# Selection of crystals of space group F-43m by band gap

The search looked for a band gap of 6.4 eV, within 0.1 eV, among 13 crystals of space group F-43m. Each candidate was calculated in turn in GPAW 26.7.0 at the revPBE level. The crystal structures had been relaxed with PBEsol before these calculations. For all candidates, the mean atomic mass was known beforehand:

| candidate | mean atomic mass (u) |
|---|---|
| SiGeO4 | 27.45 |
| KCaNbSnO6 | 38.68 |
| BaSrZrHfO6 | 59.07 |
| TiSiO4 | 23.32 |
| KCaNbPbO6 | 47.53 |
| KCaHfNbO6 | 44.66 |
| ScAl6GaN8 | 24.29 |
| LaScFe4 | 67.87 |
| SiCO4 | 17.35 |
| CaLiNbPbO6 | 44.31 |
| ZnWO4 | 52.20 |
| ZnTeO4 | 42.83 |
| CaLiNbSnO6 | 35.46 |

The choice of candidates followed earlier results for crystals of space group F-43m, in which a higher mean atomic mass mostly came with a smaller band gap. The search began with LaScFe4, which gave 0.0 eV. Too low. The search moved to a lower mean atomic mass and chose SiCO4, at 17.35 u, which gave 6.3 eV. This crystal matched the target of 6.4 eV, and the search was ended after two runs.